Biaxial strain in the (0001) plane and the volume per atom of ZnCdSe2 (P3m1)

At which biaxial strain in the (0001) plane does the volume per atom of ZnCdSe2 (P3m1) reach 27.31 Å³, within 0.07 Å³? Calculations with MACE-MPA-0 in MACE answer this question. Calculations can only be run at 0, +1.2, +2.4 and +3.6 %.

At 0 %, the first run gives 26.85 Å³. So far the value is too low. Since stretching a crystal usually gives it more volume, the next setting lies on the side that corrects this, and +2.4 % gives 27.74 Å³.

From a linear estimate through the last two runs, the target lies at about +1.2 %. The closest setting, +1.2 %, gives 27.29 Å³. This lies within the tolerance, and the search ends here.